Finding the biaxial strain in the (001) plane that gives ZrO2 (I4_1/amd) a chosen mean nearest-neighbour distance

We want to find the biaxial strain in the (001) plane at which ZrO2 (I4_1/amd) has a mean nearest-neighbour distance of 2.0927 Å, with a tolerance of 0.0030 Å. To do this, we run SCAN calculations in VASP at several settings. Keep in mind that the search is limited to the settings -1.5, 0, +1.5 and +3 %, because runs can only be carried out at these.

We begin at +3 % and obtain 2.1151 Å. The result so far is too high. Since stretching a crystal usually moves its atoms apart, the next setting should lie on the side that corrects this, so we ran +1.5 %, which gave 2.0924 Å. That is close enough to the target of 2.0927 Å, and no further runs were needed. In total the search took two runs.